## Biaxial strain in the (010) plane as a means of setting the density of Ti3MoSi4 (Pmmm)

The aim here is to find the biaxial strain in the (010) plane for which Ti3MoSi4 (Pmmm) has a density of 5.117 g/cm³, within 0.005 g/cm³, using r2SCAN calculations in the unnamed plane-wave code. Runs are limited to -2.25, -1.5, -0.75 and 0 %, and no intermediate settings are available.

A first calculation is made at 0 % and gives 5.086 g/cm³. So far the value is too low. It is known that stretching a crystal usually lowers its density. The search therefore moves to -1.5 %, which gives 5.145 g/cm³. A straight line through the last two runs reaches the target at about -0.79 %. The nearest available setting is -0.75 %, which gives 5.119 g/cm³. The target value is thus reached within the tolerance, and the search ends at this point.

A summary of these runs, in the order in which they were performed, is given in the following table.

```
strain (%),density (g/cm³)
0,5.086
-1.5,5.145
-0.75,5.119
```